We search for the biaxial strain in the (001) plane at which the density of Cd2TeSe (P-4m2) equals 5.493 g/cm³ within 0.010 g/cm³, using PBE in VASP. Runs can only be done at -4.5, -3, -1.5 and 0 %. Nothing in between is available.

A first run at 0 % gives a value of 5.436 g/cm³.

The value so far is too low. Since stretching a crystal usually lowers its density, the next run moves to -1.5 %, which gives 5.493 g/cm³.

This lies within the tolerance, and the search ends.